Here the question is which of 10 crystals of space group Immm gives a net spin moment per atom of 0.519 μB. A deviation of 0.040 μB is allowed. The net spin moment per atom is calculated candidate by candidate, using PBE in GPAW. Earlier calculations give the density of states near the Fermi level of each candidate. The table lists them.

| candidate | DOS within 0.2 eV of the Fermi level (states/eV per atom) |
|---|---|
| Fe3Ni2 | 0.85 |
| Ni3Pd2 | 1.60 |
| Cs2TiAsP | 0.46 |
| Mn2WB4 | 0.32 |
| Hf2TiSe6 | 0.53 |
| Mg2CuO3 | 0.49 |
| AlCo3 | 0.97 |
| Co3Ir2 | 1.28 |
| Fe2MoB4 | 0.54 |
| Ta2CrN3 | 0.54 |

Among crystals of space group Immm, a higher density of states near the Fermi level mostly goes with a larger net spin moment per atom. Earlier results show this. We use it to pick the next candidate.

The first calculation is for Fe3Ni2. It gives a net spin moment per atom of 1.802 μB. This lies above the target. A lower density of states near the Fermi level should help. Mn2WB4 is taken next, with a density of states near the Fermi level of 0.32 states/eV per atom. The result is 0.492 μB. This crystal meets the target of 0.519 μB. The search is complete.